**Finding a crystal with a given formation energy among crystals of three elements**

Among 11 crystals of three elements, we looked for a formation energy of -0.493 eV/atom, within 0.040 eV/atom. The formation energy was computed with rev-vdW-DF2 in VASP for one candidate at a time. The table below lists the mean nearest-neighbour distance of each candidate from earlier calculations.

```
candidate          mean nearest-neighbour distance (Å)
Ge2NCl (Pmn2_1)                                 2.1507
TiPt3Se8 (C2/m)                                 2.5427
In3SbTe6 (R3m)                                  2.9876
Pb2Bi2Te5 (P-3m1)                               3.0960
Al2Ge2S5 (P-3m1)                                2.5159
In2BiBr (P-6m2)                                 2.9331
Hf2TiS6 (C2/m)                                  2.4801
Ga4Se3S (Cm)                                    2.4312
SnPbSe2 (Pmn2_1)                                2.8285
ZnSnTe2 (R3m)                                   2.7267
CdPbO2 (C2/m)                                   2.2519
```

For crystals of three elements, earlier results show that the formation energy is mostly higher where the mean nearest-neighbour distance is larger. The search made use of this.

We began with Ga4Se3S, which gives -0.604 eV/atom.

The result falls short of the target. Al2Ge2S5, with its larger mean nearest-neighbour distance of 2.5159 Å, gives -0.776 eV/atom.

The result for Al2Ge2S5 runs against the expected trend. So the mean nearest-neighbour distance does not fully determine the outcome. To raise the result, we chose ZnSnTe2, whose mean nearest-neighbour distance is larger (2.7267 Å). This gives -0.232 eV/atom.

A linear estimate places the target near a mean nearest-neighbour distance of 2.6256 Å. The closest remaining candidate is TiPt3Se8, with 2.5427 Å, which gives -0.521 eV/atom.

Its value matches -0.493 eV/atom within the tolerance, so this crystal is the one we looked for.